At which biaxial strain in the (0001) plane does the mean nearest-neighbour distance of NiPt (R-3m) reach 2.6356 Å, within 0.0006 Å? Calculations with PBE in VASP 6.6.1 answer this. Only the settings -1, 0, +1 and +2 % are available for calculation.

At 0 %, the calculation returns 2.6410 Å. We are above the target but cannot yet tell which way to move, so the next run uses +2 % and returns 2.6344 Å. The target lies between the results at 0 % and +2 %, so we try +1 % in between. It gives 2.6376 Å. Neither +1 % nor +2 % hits the target within the tolerance, although these neighbouring settings bracket 2.6356 Å. The closest result belongs to +2 %, at 2.6344 Å. Drawing a straight line between the two gives an estimate of about +1.6 % for where the target lies.